Screening crystals that contain aluminium by formation energy

We search 10 crystals that contain aluminium for one with a formation energy of −1.2103 eV/atom, within 0.0500 eV/atom. One candidate at a time is calculated with PBEsol in the unnamed code. The following table gives the volume per atom of the candidates, taken from earlier calculations.

| candidate | structure | volume per atom (Å³) |
|---|---|---|
| Al2GaTlBAs5 | R3m | 22.2 |
| La2ScAlO6 | P4/mmm | 11.9 |
| Zr3Al3PdIr2 | P-62m | 17.1 |
| Sc2AlInN4 | Cm | 10.8 |
| Sc2Al3GaN6 | C2/m | 9.5 |
| AlGaBiP | P3m1 | 25.4 |
| Al3BAsP3 | Pmm2 | 18.6 |
| AlPd | CsCl type | 14.1 |
| Hf3Al4C6 | R-3m | 11.8 |
| Ti2Al3Co3 | R3m | 13.9 |

Earlier results for crystals that contain aluminium show that those with a larger volume per atom mostly have a higher formation energy. This rule guides the choice of the next candidate.

The first calculation is for Sc2Al3GaN6 and gives −1.3328 eV/atom. Too low. Following the rule of thumb, we pick Sc2AlInN4, with a larger volume per atom of 10.8 Å³. The result is −1.2235 eV/atom. The result lies within the tolerance around the target, which makes this crystal the answer to the search.